Adjusting the pressure to set the mean nearest-neighbour distance of GeTe (R3m)

In this section, the pressure was sought at which the mean nearest-neighbour distance of GeTe (R3m) reached 2.804 Å to within 0.001 Å. The runs were made with r2SCAN in VASP. No settings other than 0, 0.5, 1 and 2 GPa could be used for the runs.

The first run, at 0 GPa, gave 2.815 Å. So far the result had been too high. It is known that pressure usually brings the atoms closer together. The search therefore moved to 1 GPa, and this gave 2.808 Å. By a linear estimate through the last two points, the target lay at about 1.57 GPa. At 2 GPa, the nearest setting that could be used, the result was 2.802 Å. 1 GPa and 2 GPa were neighbouring settings, and the target of 2.804 Å lay between their results, yet neither came within the tolerance. The closer was 2 GPa, with 2.802 Å. A straight line between the two results reached the target at about 1.67 GPa.